For 11 crystals that contain nitrogen I look for a band gap of 1.89 eV, allowing 0.08 eV. The band gap is calculated in VASP with optB88-vdW, one candidate after another. Before these calculations I relaxed the crystal structures with a different method, r2SCAN.

Each candidate's mean atomic mass is given below. These values are known before the search starts.

```
candidate,mean atomic mass (u)
WMo2N3 (Cmc2_1),69.63
Ga3In2N5 (I-4m2),50.88
ZrInN2 (P4/nmm),58.51
GaAlN2 (P-4m2),31.18
Al3In2N5 (Immm),38.06
AlIn3N4 (Pm),53.43
BaZrN2 (R-3m),64.14
MoN (P6_3/mmc),54.98
ZrHfIn2N4 (Imma),69.42
Y3In2N5 (Immm),56.64
NaAuC2N2 (R-3),45.33
```

Earlier results for crystals that contain nitrogen show that those with a higher mean atomic mass mostly have a smaller band gap, and I use this to guide the choice.

1. Beginning with ZrInN2, I get 0.00 eV.
2. To bring the value up I take Al3In2N5, whose mean atomic mass of 38.06 u is lower. It yields 2.00 eV.
3. To bring the value down I take NaAuC2N2, whose mean atomic mass of 45.33 u is higher. It yields 1.51 eV.

After three runs, I have not found a suitable crystal. The results and the search rule place the mean atomic mass of the wanted crystal between 38.06 u and 45.33 u, and no candidate left untried lies in that interval. The nearest value I obtained was 2.00 eV, for Al3In2N5.